Search over pressure for a prescribed mean nearest-neighbour distance of Cd2PbTe2Se (Imm2)

The question is at which pressure the mean nearest-neighbour distance of Cd2PbTe2Se (Imm2) equals 2.705 Å, to within 0.005 Å. It is answered by r2SCAN calculations carried out in VASP. Runs are available only at the following settings: 0, 2, 4 and 6 GPa.

Run 1, at 0 GPa: 2.812 Å.

As pressure usually brings the atoms closer together, a value that is too high indicates on which side to continue. The next run uses 2 GPa and yields 2.768 Å.

The last two results, joined by a straight line, put the target near 4.9 GPa. The run is made at 4 GPa, the closest available setting, and gives 2.732 Å.

Assuming a linear dependence between the last two runs gives 5.5 GPa. The closest setting available, 6 GPa, yields 2.702 Å.

The search is terminated: the tolerance is satisfied after four runs.